14 crystals that contain silicon are candidates. Goal: density 8.3 g/cm³ within 0.3 g/cm³. The density of each is computed in turn with PBE in CP2K.

Candidates, with mean atomic mass as already known:

```
candidate          mean atomic mass (u)
CoSi2 (CdI2 type)                  38.4
PtSi (CsCl type)                  111.6
Si9C (Cm)                          26.5
ZrSiSnC (Pmm2)                     62.5
SrSi (Cmcm)                        57.9
SnSiO4 (Cmmm)                      35.1
Ru4Si3Ge (R3)                      70.1
NiRuSiGe (P2_1)                    65.1
TiSi5C6 (P31m)                     21.7
SiPbO4 (P2_1)                      49.9
CoRuSi2 (P4/mmm)                   54.0
W2Si3Ge (Amm2)                     87.4
HfSi2SnO8 (Pm)                     40.1
Si3Ge3N8 (C2)                      29.6
```

The choice relies on earlier results for crystals that contain silicon: where the mean atomic mass is higher, the density is mostly higher.

The first candidate is PtSi, with a density of 12.7 g/cm³. Too high. Next is Ru4Si3Ge, with the lower mean atomic mass of 70.1 u, giving 8.5 g/cm³. This crystal satisfies the search for 8.3 g/cm³. Total: two runs.